The aim is a crystal among 15 crystals that contain germanium whose mean nearest-neighbour distance is 1.883 Å, within 0.040 Å. The mean nearest-neighbour distance is obtained with PBEsol in VASP for one candidate after another. The candidates and their known mean atomic masses are:

| candidate | structure | mean atomic mass (u) |
|---|---|---|
| Hf2TiGeO8 | Cm | 50.5 |
| GeO2 | P1 | 34.9 |
| Si11Ge | Pmm2 | 31.8 |
| SiGe10Pb | P1 | 80.1 |
| SiGe | C2/m | 50.4 |
| Ta2W2Si7Ge | Imm2 | 83.2 |
| La2Ru6SiGe3 | P-6m2 | 94.2 |
| CoPd4PtSiGe2 | Pm | 94.8 |
| YNbSiGeO8 | I-4m2 | 34.2 |
| TiWGe2 | Pmm2 | 94.2 |
| MoGeS4 | Imma | 49.5 |
| GePb4TeSe4 | R3m | 134.5 |
| Fe3Ge2Pb | P6/mmm | 86.7 |
| ZrGe2S2O4 | P1 | 40.5 |
| ZrSi2Ge3N8 | C2 | 34.1 |

For crystals that contain germanium, earlier results link the mean atomic mass to the mean nearest-neighbour distance: where the mean atomic mass is higher, the mean nearest-neighbour distance is mostly larger. The choice of candidates follows this. The search starts with SiGe, which gives 2.380 Å. The target lies below this value, so ZrSi2Ge3N8, at a lower mean atomic mass of 34.1 u, is calculated next: 1.782 Å. A linear estimate from the last two results gives a mean atomic mass of about 36.9 u. Of the remaining candidates, GeO2 (34.9 u) is closest. It yields 1.748 Å. Against expectation, GeO2 gives a value further from the target. The mean atomic mass is not the whole story, and further candidates follow. With the value too low, the next candidate is MoGeS4, with a higher mean atomic mass (49.5 u). It yields 2.390 Å. A straight line through the last two points suggests a mean atomic mass of about 38.0 u, so ZrGe2S2O4, with 40.5 u, is next. It gives 1.873 Å. The crystal matches the target of 1.883 Å. The search ends after five runs.